# Finding the pressure that gives GaAlN2 (R-3m) a chosen volume per atom

The target is a volume per atom of 8.481 Å³ for GaAlN2 (R-3m), within 0.020 Å³. The setting to vary is the pressure. Each run uses PBEsol in VASP 6.6.1. We can run the calculation at 0, 3, 6 and 12 GPa, and at no other setting.

The search begins at 0 GPa. This gives 8.851 Å³. The value so far is too high. We know that pressure lowers the volume per atom. The next setting is therefore 3 GPa. It gives 8.748 Å³. From the last two runs, a straight line gives about 10.8 GPa. We take 12 GPa, the nearest setting. It returns 8.470 Å³. That lies within the tolerance. The search took three runs.